Our task is to find, among 9 crystals that contain tantalum, a crystal with a maximum zone-centre phonon frequency without LO shift of 431.6 cm⁻¹, within 20.0 cm⁻¹. Each candidate is calculated in turn with PBEsol, using the unnamed plane-wave code. Earlier calculations provide the volume per atom for each of the candidates, and we collect these values in the table that follows.

| candidate | structure | volume per atom (Å³) |
|---|---|---|
| Sr3Ta2O8 | R-3m | 15.485 |
| Ta2Mo2CN | I-4m2 | 12.563 |
| Ta6As5P | P-62m | 16.752 |
| Ta2NbVC4 | P4/mmm | 10.520 |
| Y2TaAs3O | Immm | 20.745 |
| TaW2Si6 | C2/m | 13.686 |
| Ta2Si3Ge | Amm2 | 14.767 |
| TaNbRu2 | P4/mmm | 15.566 |
| LiTaO3 | P2_1/c | 12.027 |

Our choice is guided by earlier results for crystals that contain tantalum, in which a larger volume per atom mostly went along with a lower maximum zone-centre phonon frequency without LO shift.

1. Our first choice is Ta2Mo2CN, for which we obtain 684.0 cm⁻¹.
2. As the last result is too high, we pick TaNbRu2, whose volume per atom of 15.566 Å³ is larger, and find 205.1 cm⁻¹.
3. A linear estimate from the last two results places the target near a volume per atom of 14.146 Å³. Among those left, TaW2Si6 comes closest with 13.686 Å³, and the calculation gives 418.8 cm⁻¹.

With this result inside the tolerance, we have found the crystal we were looking for.